Finding the biaxial strain in the (001) plane at which Tl3GeF7 (P4/mbm) has the required mean nearest-neighbour distance

At which biaxial strain in the (001) plane does the mean nearest-neighbour distance of Tl3GeF7 (P4/mbm) reach 2.1716 Å, within 0.0010 Å? This is answered with r2SCAN calculations in VASP 6.6.1. The accessible settings are limited to -1.6, -0.8, 0, +0.8 and +1.6 %, and no intermediate values can be run.

The search starts at 0 %, which gives 2.1781 Å. So far the result is too high, and stretching a crystal usually moves its atoms apart. This points to -1.6 % as the next setting, which yields 2.1694 Å. The target lies between the results at -1.6 % and 0 %, so the next run is at -0.8 %, between the two. It gives 2.1742 Å. No setting meets the tolerance. The target of 2.1716 Å lies between the results for -1.6 % and -0.8 %, which are neighbouring settings, but neither result is close enough. The closest is -1.6 %, with 2.1694 Å. A straight line between the two results reaches the target at about -1.23 %.